## Picking a crystal by its formation energy from among crystals that contain niobium

Which of 11 crystals that contain niobium has a formation energy of −1.3328 eV/atom, within 0.1000 eV/atom? I calculated the formation energy with PBE in CP2K, one candidate at a time. For each candidate, the mean nearest-neighbour distance is known from earlier calculations. Here are the values.

```
candidate    structure  mean nearest-neighbour distance (Å)
TaNb3As2P2          Cm                               2.5597
Ta3Nb            Fm-3m                               2.8708
TiNb2MoS8           Pm                               2.4147
K2TaNbO6           R3m                               2.0899
NbW2MoO8          Cmmm                               1.9909
Sr3Nb2SnO9      P4/mmm                               2.2120
TaNb2P3             Cm                               2.5386
Nb3CoPd2Ge3       Amm2                               2.5166
TaNb3P4           C2/m                               2.4780
Ta2NbN3           Imm2                               2.2214
NbWMo2Ge8         Pmmm                               2.7220
```

In earlier results for crystals that contain niobium, a larger mean nearest-neighbour distance is mostly paired with a higher formation energy. I used that pattern to decide which candidate to try.

The search opens with Nb3CoPd2Ge3, whose formation energy turns out to be −0.3834 eV/atom. The value is too high, so the next candidate has a smaller mean nearest-neighbour distance: Ta2NbN3, at 2.2214 Å, giving −1.2684 eV/atom. With this, the search is over: this crystal is the one I was after.